Finding the biaxial strain in the (100) plane that gives TiTaO4 (Pmn2_1) a chosen density

Our target is a density of 6.99 g/cm³ for TiTaO4 (Pmn2_1), with a tolerance of 0.02 g/cm³. The setting we vary is the biaxial strain in the (100) plane, and each run uses PBE in VASP 6.6.1. Calculations are available only at the following settings: -2, -1, 0, +1 and +2 %.

The first run, at 0 %, gives 7.07 g/cm³. The current value is too high. Since stretching a crystal usually lowers its density, the next setting has to lie on the side that corrects this, which is +1 %. It gives 6.98 g/cm³. The result is within the tolerance, which ends the search. An interpolation between the runs puts the exact value of 6.99 g/cm³ at about +0.89 %.